Crystals that contain germanium: crystal with a given estimated Vickers hardness

Target: an estimated Vickers hardness of 7.8 GPa within 0.2 GPa. Candidates: 12 crystals that contain germanium. Calculations: PET-OMAD-S, UPET, one at a time. For each candidate, the bulk modulus is already available from earlier calculations:

| candidate | structure | bulk modulus (GPa) |
|---|---|---|
| Si5Ge4Sn3C4 | P3m1 | 96.6 |
| Si4GeSn | Imm2 | 72.8 |
| SiGeSn2 | C2/m | 53.3 |
| Si3GeC2 | I-4m2 | 150.5 |
| SiGeSn2 | P2/c | 50.3 |
| Si3GeSn3 | Cm | 58.6 |
| Ge5Sn3 | P-43m | 52.0 |
| Si8GeC | Imm2 | 99.0 |
| Si9GeSnC | Cm | 88.0 |
| SiGe9 | I-4m2 | 66.9 |
| Si3Ge7 | R3m | 70.9 |
| Si2Ge3C | P3m1 | 90.8 |

The choice is guided by earlier results for crystals that contain germanium, in which those with a higher bulk modulus mostly also have a higher estimated Vickers hardness.

Starting with SiGeSn2 (P2/c), the estimated Vickers hardness comes out as 2.9 GPa. Too low. Next candidate, higher in bulk modulus: Si8GeC (99.0 GPa), with 8.6 GPa. A straight line through the last two results puts the target at a bulk modulus of about 92.2 GPa. Nearest among those left: Si2Ge3C (90.8 GPa), which gives 7.7 GPa. The result matches the target 7.8 GPa, so this is the crystal looked for. The search stops after three runs.